This search determines the biaxial strain in the (0001) plane that brings the mean nearest-neighbour distance of Si5SnC6 (P3m1) to 1.942 Å (tolerance 0.001 Å). Each run is a GFN1-xTB calculation in tblite 0.8.0. Runs are available only at 0, +0.75, +1.5 and +2.25 %.

At 0 %, the starting point, the result is 1.936 Å. The last result is too low. Given that stretching a crystal usually moves its atoms apart, the search continues with +0.75 %. The result there is 1.939 Å. A straight line through the last two runs reaches the target at about +1.50 %. The nearest available setting, +1.5 %, gives 1.943 Å. The search is complete after three runs, since this value is within the tolerance.

The table below lists all runs described above in the order in which they were made.

```
strain (%)	mean nearest-neighbour distance (Å)
0	1.936
0.75	1.939
1.5	1.943
```